This section looks at the volume per atom of Bi3Se4 (R-3m). We look for the strain along [11-20] under uniaxial stress where it equals 28.26 Å³, within 0.01 Å³. All runs use PBE+D3(BJ) in VASP. The runs are limited to -0.8, 0, +0.8 and +1.6 %.

At -0.8 %, the first run gives 28.32 Å³. The search started at one end of the range, and the result was too high. That leaves only the settings on one side. I chose 0 % for the next run. The result was 28.31 Å³. The last step helped, but it was too small. The next run is at +1.6 %, further on. It gives 28.23 Å³. Fitting a straight line to the last two runs, we expect the target at about +1.00 %. We run at +0.8 %, as close as we can get. The result is 28.27 Å³. This is within the tolerance of the target, so the search ends.